# Finding the pressure at which LiTi2AlO6 (Pmm2) reaches a given band gap

In this exercise we look for the pressure at which LiTi2AlO6 (Pmm2) has a band gap of 1.413 eV, within 0.060 eV. The calculations are done with LDA in VASP. The calculations were done on structures relaxed beforehand with a separate method, PBE. In this exercise the calculations can be carried out only at the settings 0, 3, 6 and 9 GPa, so the answer must be chosen from among these values.

The first run, at 0 GPa, gives 2.924 eV. The value from the first run, made at an extreme setting, is too high. Because no setting lies further out on that side, the search must turn toward the others, and the next run, with 3 GPa, gives 2.607 eV.

That moved towards the target without reaching it, so the next run goes on to 6 GPa and yields 1.566 eV. We are closer but not yet there, so we continue in the same direction to 9 GPa, where we find 1.409 eV. Since this is close enough to the target of 1.413 eV, no further runs are needed.